We want the band gap of SnPbO2 (Cmc2_1) at 1.32 eV, within 0.01 eV. Calculations with rVV10 in the unnamed plane-wave code tell us which pressure achieves this. The answer has to come from a fixed set of settings, because runs are possible only at 0, 1.5, 3 and 4.5 GPa.

We start with 0 GPa and obtain 1.43 eV. Our first choice is the setting at one end of the range, and the result is too high. Only one side is left to search. We continue with 1.5 GPa, which gives 1.38 eV. A linear estimate from the last two runs points to about 3.3 GPa. We run at 3 GPa, the closest setting we have, and get 1.34 eV. The direction is right and the step too short, so we continue to 4.5 GPa and obtain 1.32 eV. The result matches 1.32 eV within the tolerance, which ends the search.